In this exercise we search among 12 crystals that contain tungsten for one whose Young's modulus is 344 GPa within 10 GPa. Each candidate is calculated in turn with PET-OMAD-S in UPET. Earlier calculations give the volume per atom of each candidate, as listed in the table below.

| candidate | volume per atom (Å³) |
|---|---|
| WS3 (ReO3 type) | 24.98 |
| TaNbW2C2N2 (Pm) | 10.50 |
| TaW2Mo (P4/mmm) | 16.02 |
| TaW2Si6 (Fmmm) | 13.70 |
| TiTa2W3 (P2/m) | 16.24 |
| TiAl6W (P4/mmm) | 15.12 |
| Ta2NbW2C5 (C2/m) | 10.70 |
| TaWSi2C4 (I-4) | 11.84 |
| Li6WSiSe8 (P-42m) | 29.31 |
| NbV2WGe8 (Pmmm) | 14.87 |
| HfWS4 (Cmmm) | 19.90 |
| TiCuRuW (P4mm) | 14.07 |

Earlier results for crystals that contain tungsten show that volume per atom and Young's modulus mostly move in opposite directions, so that a larger volume per atom tends to go with a smaller value of Young's modulus. We use this to guide the choice among the candidates. We start with TaWSi2C4, for which the calculation gives 108 GPa. We are below the target and therefore move to a smaller volume per atom. For TaNbW2C2N2, at 10.50 Å³, we find 540 GPa. From a linear estimate through the last two results, the target should lie at a volume per atom near 11.11 Å³. Of the candidates still open, Ta2NbW2C5 at 10.70 Å³ is nearest. It gives 349 GPa. With this result the search ends, since the crystal matches the target of 344 GPa.